We want the biaxial strain in the (001) plane at which Mn2P2O7 (P2_1/c) has an effective hole mass of 1.615 mₑ, within 0.005 mₑ. To find it, runs are made with LDA in Quantum ESPRESSO. A run may be requested at -1.6, -0.8, 0, +0.8 and +1.6 %, but not at any other setting.

The search starts at 0 %. The result there is 1.646 mₑ. The value is too high. A single run cannot tell us in which direction to move, so we try -1.6 % next, which gives 1.726 mₑ. A linear estimate from the last two runs puts the target at roughly +0.62 %. We therefore run at +0.8 %, the closest available setting, and obtain 1.627 mₑ. We are closer but not yet there. A run further on, at +1.6 %, yields 1.615 mₑ. That is close enough to the target to count, and the search ends here.